At what strain along [0001] under uniaxial stress would the mean nearest-neighbour distance of SiGe (R-3m) reach 2.3724 Å, within 0.0006 Å? Calculations with LDA in GPAW 26.7.0 were used to find out. Only a fixed set of settings was available for the simulations: 0, +0.5, +1 and +1.5 %.

At 0 %, the starting point, the result was 2.3599 Å. The value so far was too low. Since stretching a crystal usually moves its atoms apart, the next run used +1 %, which gave 2.3678 Å. A straight line through the last two runs reached the target at about +1.58 %. The nearest available setting was +1.5 %, which gave 2.3720 Å. The value was within the tolerance of the target, which ended the search after three runs.